Determination of the biaxial strain in the (0001) plane at which ZnCdSe2 (R3m) attains a target density

It was to be determined at which biaxial strain in the (0001) plane the density of ZnCdSe2 (R3m) comes to 5.58 g/cm³ within 0.01 g/cm³. Calculations were performed with VASP 6.6.1 at the LDA level. Calculations can be performed only at the following settings: -1, 0, +1 and +2 %.

Initially, +1 % was used, and 5.64 g/cm³ was obtained.

So far the result is too high. It is known that stretching a crystal usually lowers its density. Accordingly, +2 % is chosen as the next setting, and 5.57 g/cm³ is obtained.

The target of 5.58 g/cm³ is thus met within the tolerance, and the search is ended after two runs.

The setting at which exactly 5.58 g/cm³ would be obtained is estimated by interpolation at about +1.86 %.